Which biaxial strain in the (0001) plane gives ZnTe (wurtzite) the band gap we want?

The task is to find the biaxial strain in the (0001) plane at which ZnTe (wurtzite) has a band gap of 2.504 eV, within 0.006 eV. I use G0W0@r2SCAN in VASP 6.6.1 for the calculations. All calculations start from structures relaxed with another method, r2SCAN. You can choose among -1.2, 0, +1.2 and +2.4 %, since these are the settings at which runs can be done.

My first run, at +2.4 %, gives 2.254 eV. Too low on the first run, at a setting that cannot be pushed further: so the remaining candidates all lie on one side. The next run uses +1.2 % and gives 2.438 eV. That step was in the right direction, though too small. At -1.2 %, further along, I get 2.504 eV. That is within the tolerance, which ends the search.

The table below lists all the runs I have just described, in the order in which I made them.

```json
[
  {"strain (%)": 2.4, "band gap (eV)": 2.254},
  {"strain (%)": 1.2, "band gap (eV)": 2.438},
  {"strain (%)": -1.2, "band gap (eV)": 2.504}
]
```